Density of CoNi2Si6 (Immm) as a function of biaxial strain in the (001) plane

The question considered here is at which biaxial strain in the (001) plane the density of CoNi2Si6 (Immm) reaches 5.01 g/cm³, to within 0.01 g/cm³. It is answered by calculations with PBEsol in VASP. It should be understood that results can be obtained solely at 0, +0.75, +1.5 and +2.25 %.

At +1.5 %, the starting point, the result is 4.91 g/cm³. At this stage the result is too low. It is known that stretching a crystal usually lowers its density, and the search therefore moves to +0.75 %, where the value is 4.96 g/cm³. According to a straight line through the last two points, the target lies at about 0.00 %. Of the available settings, 0 % is nearest. It yields 5.01 g/cm³. This value lies within the tolerance, so no further runs are needed.